Calculations with PBEsol in VASP 6.6.1 serve to find the share of Pb replaced by Sn that brings the density of CsPbBr3 (cubic perovskite) to 4.44 g/cm³, to within 0.02 g/cm³. Calculations are available only at 0, 33.3, 66.7 and 100 %, so the answer must be chosen from these settings.

The first run, at 100 %, gives 4.27 g/cm³.
A value below the target at the extreme first setting leaves only the settings on one side. Of these, 66.7 % comes next and yields 4.44 g/cm³.
With this result inside the tolerance, the search stops.